**Search over strain along the line at right angles to a shortest lattice vector under uniaxial stress for a target ionisation energy of SnO2 (single layer)**

The aim is an ionisation energy of 9.54 eV for SnO2 (single layer), within 0.01 eV, and the strain along the line at right angles to a shortest lattice vector under uniaxial stress needed for it is determined by calculation (HSE06, VASP 6.6.1). Before the values were calculated, the structures were relaxed with PBEsol. Calculations can be carried out only at the following settings: -1, 0, +1 and +2 %.

A first run was made at 0 %, giving 9.63 eV.

A second run at −1 % was needed, because the value was too high and one run alone gives no direction. It yielded 9.66 eV.

Since the last step moved away from the target, a run on the other side, at +1 %, was made and gave 9.59 eV.

A linear estimate from the last two runs places the target near +2.4 %. The closest available setting is +2 %, where 9.55 eV was obtained.

As the target is reached within the tolerance, the search is stopped. Four runs were made in all.